### Screening of crystals that contain phosphorus for estimated Vickers hardness

Calculations with PET-OMat-S in UPET, made for one candidate at a time, are used to identify which of 14 crystals that contain phosphorus has an estimated Vickers hardness of 5.1 GPa, within 0.1 GPa. Each candidate's formation energy, from earlier calculations, appears in the table below.

| candidate | formation energy (eV/atom) |
|---|---|
| Al6As5P (Pm) | -0.50 |
| Al3PN2 (Cmc2_1) | -1.05 |
| In4SbAsP2 (P-42m) | -0.17 |
| Al5Sb2As2P (Cm) | -0.34 |
| Al4SbAsP2 (Cm) | -0.43 |
| Ga2InAs2P (Imm2) | -0.31 |
| Al2Ga4As3P3 (Pm) | -0.42 |
| In8SbAs2P5 (R3m) | -0.19 |
| Al4As3P (Pmm2) | -0.51 |
| Ga8SbP7 (Cm) | -0.35 |
| Al4InAs2P3 (R3m) | -0.48 |
| In4As3P (R3m) | -0.23 |
| Ga2AsP (P-4m2) | -0.37 |
| Al8As5P3 (Amm2) | -0.53 |

For crystals that contain phosphorus, earlier results indicate that the estimated Vickers hardness is mostly lower where the formation energy is higher. This trend guides the choice.

The search starts with Al2Ga4As3P3, whose estimated Vickers hardness is found to be 6.5 GPa.

A higher formation energy is needed after this high result, and Ga2InAs2P, at -0.31 eV/atom, is calculated next, giving 5.2 GPa.

That crystal meets the target of 5.1 GPa, and the search stops here.